Using VASP 6.6.1 at the HSE06 level, I search 10 crystals that contain bismuth for a band gap of 2.063 eV, with a tolerance of 0.100 eV, calculating one candidate at a time. All structures were relaxed with PBEsol prior to the calculations reported here.

The following table lists the mean atomic mass of all candidates, which is known beforehand.

| candidate | structure | mean atomic mass (u) |
|---|---|---|
| Gd4BiSbO4 | P4/mmm | 102 |
| Bi2SeS2 | Pnma | 112 |
| GaFeBi2O6 | R3 | 64 |
| Li2NbBiO6 | C2/m | 41 |
| Ba2TaBiO6 | Fm-3m | 76 |
| Gd4BiSbS4 | P4/mmm | 109 |
| Cs2CuBiCl6 | Fm-3m | 75 |
| BiSbS3 | Cc | 85 |
| NaBiSe2 | R-3m | 97 |
| Bi4Te3S3 | Cm | 131 |

I guide the selection by a trend seen in earlier results for crystals that contain bismuth: a higher mean atomic mass mostly comes with a smaller band gap.

A first calculation for NaBiSe2 yields 1.725 eV.

Since the value is too low, the next candidate should have a lower mean atomic mass. I take BiSbS3 (85 u), which yields 1.033 eV.

The value for BiSbS3 runs against the expected trend, so I cannot rely on the mean atomic mass alone. With the result below the target, I move to Cs2CuBiCl6, whose mean atomic mass of 75 u is lower. The calculation gives 2.124 eV.

I therefore take this crystal as the one I was looking for, since its result meets the target within the tolerance. In total I made three runs.